The question here is at which biaxial strain in the (100) plane the volume per atom of MoSeS (C2/m) reaches 18.633 Å³, within 0.060 Å³. I answered it with r2SCAN+D3(BJ) calculations in VASP 6.6.1. I should say that runs are possible at -2, -1, 0, +1 and +2 % and at nothing in between.

Starting at 0 %, the result was 19.239 Å³. Up to now the value is too high. It is known that stretching a crystal usually gives it more volume. Following that, the search moves on to -1 %, where the result is 18.938 Å³.

Going by a straight line through the last two points, the target should be reached near -2.0 %. The nearest available setting, -2 %, gave 18.638 Å³. This result is close enough to 18.633 Å³, so no further runs are needed. The search took three runs in total.